Target: mean nearest-neighbour distance of ZrO2 (P4_2/mnm) equal to 2.1062 Å (tolerance 0.0001 Å). Varied: biaxial strain in the (100) plane. Method: PET-OMat-S+D3(BJ), UPET. The permitted settings are -2.4, -1.2, 0, +1.2 and +2.4 %. No other values can be requested.

Run 1: 0 %, result 2.1059 Å. The current value is too low. Since stretching a crystal usually moves its atoms apart, the next setting is +1.2 %, which gives 2.1066 Å. Between 0 % and +1.2 %, which are neighbours in the set of settings, the result crosses 2.1062 Å without coming within the tolerance. Closest: 0 %, 2.1059 Å. Estimated position of 2.1062 Å by linear interpolation: about +0.5 %.